### Search over biaxial strain in the (10-10) plane for a target volume per atom in Sn2SeS (R-3m)

The question addressed here is what biaxial strain in the (10-10) plane gives Sn2SeS (R-3m) a volume per atom of 24.30 Å³, within 0.03 Å³. It is answered by a sequence of PET-OMAD-S calculations in UPET 0.3.1. Calculations are available only at the following settings: -3, -2, -1 and 0 %.

At 0 %, the initial calculation yields 24.93 Å³. So far the result is too high. It is known that stretching a crystal usually gives it more volume. The search therefore moves to -2 %, which yields 24.53 Å³.

The straight line defined by the last two runs meets the target at approximately -3.2 %. The next run is therefore made at -3 %, the nearest available setting, giving 24.31 Å³. This lies within the tolerance around the target of 24.30 Å³, and the search ends after three runs.

The table that follows gathers all of the runs described above, in their original order.

```
strain (%)  volume per atom (Å³)
0                          24.93
-2                         24.53
-3                         24.31
```